Which strain along [11-20] under uniaxial stress gives Mg4ZnCdO6 (P-3m1) the uniaxial stress I want

Goal: a uniaxial stress of 3.5 GPa for Mg4ZnCdO6 (P-3m1), within 0.4 GPa, by adjusting the strain along [11-20] under uniaxial stress. Calculations: SevenNet-0, SevenNet. I have -2, -1, +1 and +2 % to choose from when setting up runs, and nothing in between.

First run: +1 %, result 1.9 GPa. The result so far is too low. Since more stretching needs more tensile stress, I moved to +2 %, which gives 3.7 GPa.

This lies within the tolerance, which ends the search after two runs. For exactly 3.5 GPa, interpolation between the runs gives about +1.89 %.